This search looks for the pressure that gives Mg2ZnO3 (Pmmm) a minimum direct gap of 2.716 eV, with a tolerance of 0.010 eV. All runs use PBEsol in FLEUR MaX-R8.1. The available settings are limited to 0, 1.5, 3, 4.5 and 6 GPa.

At 0 GPa, the first result is 2.602 eV. With the extreme setting, the first result was too low. The search therefore continued on the one remaining side with 1.5 GPa, which gave 2.657 eV.

A straight line through the last two runs reaches the target at about 3.1 GPa. The nearest available setting, 3 GPa, gives 2.711 eV. The value is close enough to the target, so no further run is needed. The search took three runs.